At which pressure does Na2S (P6_3/mmc) reach a density of 2.33 g/cm³, within 0.02 g/cm³? We answer this with CHGNet 0.3.0 calculations in the chgnet package. Runs can only be done at 0, 2, 4 and 8 GPa.

We start at 2 GPa and obtain 2.25 g/cm³.

The value so far is too low. Since pressure raises the density, the next run uses 4 GPa, which gives 2.33 g/cm³.

The target of 2.33 g/cm³ is thus met within the tolerance after two runs.